For ThP (CsCl type), which share of P replaced by As brings the density to 10.563 g/cm³, within 0.050 g/cm³? We calculate it with PET-MAD-S 1.6, using UPET. The available runs are at 0, 25, 50, 75 and 100 % only.

We start at 25 % and get 9.915 g/cm³. That is too low. One run does not tell us which way to go, so we try 50 % next and get 10.152 g/cm³. Drawing a line through the last two points puts the target near 93 %. We take 100 %, the closest option, and get 10.585 g/cm³. That is within the tolerance, so the search stops here.